This search determines the pressure that brings the mean nearest-neighbour distance of Ga2In3AsP4 (R3m) to 2.398 Å (tolerance 0.004 Å). Each run is a PBEsol calculation in VASP. Runs are available only at 0, 2, 4 and 8 GPa.

The search starts at 0 GPa, where the value is 2.439 Å. The result so far is too high. Since pressure usually brings the atoms closer together, the next run uses 4 GPa, which gives 2.399 Å. This meets the target of 2.398 Å within the allowed deviation. No further runs are needed.